### Determination of the strain along [11-20] under uniaxial stress that yields a target maximum zone-centre phonon frequency without LO shift in WO3 (P6/mmm)

The question addressed here is at which strain along [11-20] under uniaxial stress the maximum zone-centre phonon frequency without LO shift of WO3 (P6/mmm) reaches 1043.49 cm⁻¹, within 3.00 cm⁻¹. It is answered by HSE06 calculations in the unnamed code. The set of settings at which runs are possible is limited to -2.4, -1.2, 0, +1.2 and +2.4 %.

The search begins at 0 %, where the value is 1011.16 cm⁻¹.

As the result is too low and its dependence on the setting is not yet known, a second run follows at +2.4 %, which yields 1003.40 cm⁻¹.

The last step was in the wrong direction. A run on the other side, at -1.2 %, yields 1042.29 cm⁻¹.

The target, 1043.49 cm⁻¹, is thus reached within the tolerance after three runs.